This search goes through 11 crystals that contain iron, calculating the density of each in turn with PBE in VASP 6.6.1, until one reaches 8.71 g/cm³ within 0.10 g/cm³. Already known for every candidate is its mean atomic mass, given here.

| candidate | structure | mean atomic mass (u) |
|---|---|---|
| Mn2Fe2Ni3Pd | Pmmm | 63.01 |
| Fe7Ge4 | P-6m2 | 61.95 |
| FePdB2 | Pmc2_1 | 45.97 |
| Fe2Co3Cu3 | P4mm | 59.89 |
| FeAuPd6 | P4/mmm | 111.42 |
| NbFe2 | P6_3/mmc | 68.20 |
| Cr4FeCuS8 | F-43m | 41.70 |
| Fe3NiO4 | Pm-3m | 36.28 |
| Al3FeCo4 | Im-3m | 46.57 |
| CeFeNiSi | Cmcm | 70.69 |
| Fe14CoNi | Cmmm | 56.22 |

Among crystals that contain iron, earlier results show that a higher mean atomic mass mostly goes with a higher density, and the choice follows this.

1. Starting with Al3FeCo4 gives 6.70 g/cm³.
2. Below target, so the search moves to a higher mean atomic mass: NbFe2 at 68.20 u gives 8.72 g/cm³.

With a result matching 8.71 g/cm³, this crystal is the one looked for. It took two runs.